Screening films that contain aluminium by band gap

Calculations with PBEsol in the unnamed code are run on 14 films that contain aluminium, one after the other, until one has a band gap of 0.43 eV within 0.10 eV.

The following table gives the mean nearest-neighbour distance of every candidate. The values come from earlier calculations.

```json
[
  {"candidate": "Sc2AlInN4(010)", "crystal structure": "Cm", "film": "4.7 Å", "mean nearest-neighbour distance (Å)": 1.9908},
  {"candidate": "GaAlN2(100)", "crystal structure": "P-4m2", "film": "4.7 Å", "mean nearest-neighbour distance (Å)": 1.8478},
  {"candidate": "Al4Ni3(001)", "crystal structure": "C2/m", "film": "13.6 Å", "mean nearest-neighbour distance (Å)": 2.3786},
  {"candidate": "Al5GaN6(10-10)", "crystal structure": "P31m", "film": "14.1 Å", "mean nearest-neighbour distance (Å)": 1.8643},
  {"candidate": "AlSb(100)", "crystal structure": "Cmcm", "film": "5.5 Å", "mean nearest-neighbour distance (Å)": 2.6971},
  {"candidate": "AlGaInP3(11-20)", "crystal structure": "P3m1", "film": "4.0 Å", "mean nearest-neighbour distance (Å)": 2.3260},
  {"candidate": "LiAlO2(11-20)", "crystal structure": "R-3m", "film": "5.6 Å", "mean nearest-neighbour distance (Å)": 1.8436},
  {"candidate": "AlGa3P2N2(010)", "crystal structure": "Cm", "film": "8.8 Å", "mean nearest-neighbour distance (Å)": 2.0074},
  {"candidate": "Al2CuRh(010)", "crystal structure": "C2/m", "film": "5.7 Å", "mean nearest-neighbour distance (Å)": 2.4847},
  {"candidate": "Al2GaSb3(11-20)", "crystal structure": "P3m1", "film": "10.9 Å", "mean nearest-neighbour distance (Å)": 2.6440},
  {"candidate": "ScZnAlO4(11-20)", "crystal structure": "R3m", "film": "8.0 Å", "mean nearest-neighbour distance (Å)": 1.8889},
  {"candidate": "Al2GaInSbAs3(010)", "crystal structure": "Cm", "film": "10.4 Å", "mean nearest-neighbour distance (Å)": 2.4896},
  {"candidate": "AlInAs2(11-20)", "crystal structure": "R3m", "film": "10.4 Å", "mean nearest-neighbour distance (Å)": 2.4878},
  {"candidate": "NbAlO4(100)", "crystal structure": "P2_1", "film": "4.9 Å", "mean nearest-neighbour distance (Å)": 1.8382}
]
```

The choice is guided by earlier results for films that contain aluminium. In these, the band gap is mostly smaller where the mean nearest-neighbour distance is larger.

A first calculation on ScZnAlO4(11-20) gives 3.07 eV. To bring the value down, a crystal with a larger mean nearest-neighbour distance is chosen. This is Al2GaSb3(11-20) (2.6440 Å), which gives 0.43 eV. This crystal is the one that was looked for.